The substitution energy of titanium-doped crystals that contain carbon: picking a crystal that meets a target

We are looking for a substitution energy of 0.328 eV, within 0.060 eV, among 10 titanium-doped crystals that contain carbon. The substitution energy is calculated for one crystal at a time, with PBE in VASP. Here is the distance to the site's neighbours of each candidate, taken from earlier calculations.

\begin{tabular}{lrrr}
\hline
candidate & crystal structure & defect & mean distance to neighbours (Å) \\
\hline
HfC & rock salt & Ti-doped, cell of 32 atoms & 2.2801 \\
ZrHfCN & P4/mmm & Ti-doped, cell of 32 atoms & 2.3005 \\
HfTaNbC3 & I4mm & Ti-doped, cell of 30 atoms & 2.2411 \\
Hf3TaC2N2 & R-3m & Ti-doped, cell of 32 atoms & 2.2445 \\
ZrTaC2 & R-3m & Ti-doped, cell of 28 atoms & 2.2427 \\
ZrHfC2 & R-3m & Ti-doped, cell of 28 atoms & 2.2810 \\
ZrHf2C3 & P-3m1 & Ti-doped, cell of 24 atoms & 2.2868 \\
HfTa2C3 & P-3m1 & Ti-doped, cell of 24 atoms & 2.2522 \\
HfNbCN & R3m & Ti-doped, cell of 28 atoms & 2.2206 \\
Ta5NbC6 & P2/m & Ti-doped, cell of 24 atoms & 2.2192 \\
\hline
\end{tabular}

Among titanium-doped crystals that contain carbon, a larger distance to the site's neighbours has mostly gone with a higher substitution energy in earlier results, which tells us where to look. Starting with Ti-doped HfNbCN, we get −0.860 eV. Being below the target, the result points to a larger distance to the site's neighbours. For Ti-doped HfC (distance to the site's neighbours 2.2801 Å), the calculation gave 0.608 eV. That's above the target. Next is Ti-doped HfTa2C3, whose distance to the site's neighbours is smaller at 2.2522 Å, and it gives 0.340 eV. So this crystal is the one we were looking for.